Among 11 crystals of the WC type, one with an elastic constant C13 within 7.0 GPa of 81.6 GPa is sought. Calculations with MACE-MPA-0 in MACE are run for one candidate at a time.

Listed below is the volume per atom of the candidates, as found in earlier calculations.

| candidate | volume per atom (Å³) |
|---|---|
| WN | 9.838 |
| WP | 14.384 |
| MoC | 10.280 |
| CuIr | 13.361 |
| CuRh | 13.309 |
| WC | 10.234 |
| NiPd | 13.368 |
| TiCu | 14.540 |
| CoCu | 11.439 |
| TaC | 11.602 |
| CrC | 8.176 |

The choice of candidates follows a pattern seen in earlier results for crystals of the WC type: a larger volume per atom mostly comes with a lower elastic constant C13. For WP, the first candidate, the result is 243.0 GPa. Since the value is above the target, a candidate with a larger volume per atom is chosen: TiCu, at 14.540 Å³. Its result is 86.1 GPa. That makes it the crystal sought, and the search stops after two runs.